Searching over the pressure for a target lattice parameter a in Zr2HfPb3Se9 (P3m1)

This section shows how the pressure needed for a lattice parameter a of 7.257 Å in Zr2HfPb3Se9 (P3m1) can be found by calculation. We accept a deviation of 0.007 Å and use r2SCAN in VASP. It should be kept in mind that runs are possible at 0, 1, 2 and 4 GPa and at no other settings.

To begin with, we try 0 GPa, and the result is 7.407 Å.

Our result is too high, and we use what is known to decide the next step. As pressure usually shortens the lattice parameters, the appropriate setting is 2 GPa. With it we obtain 7.327 Å.

The last two runs define a straight line, which crosses the target at approximately 3.8 GPa. At the nearest available setting, 4 GPa, we obtain 7.261 Å.

This is within the tolerance of the target, so the search ends here after three runs.